Calculations with PBE in VASP are used to find the biaxial strain in the (0001) plane at which the density of ZnAu4 (R-3m) comes to 16.51 g/cm³, within 0.03 g/cm³. The available runs cover -2.4, -1.2, 0, +1.2 and +2.4 % and nothing in between.

Starting from +2.4 %, the calculation gives 16.11 g/cm³. The value so far is too low. Since stretching a crystal usually lowers its density, the next setting to try is 0 %, which gives 16.32 g/cm³. A linear estimate from the last two results points to about -2.2 %. We run the nearest available setting, -2.4 %, and get 16.69 g/cm³. The last two results, joined by a straight line, suggest about -1.2 %. At -1.2 %, the nearest setting on offer, the value is 16.50 g/cm³. With the target reached within the tolerance, no further runs are needed. In total the search took four runs.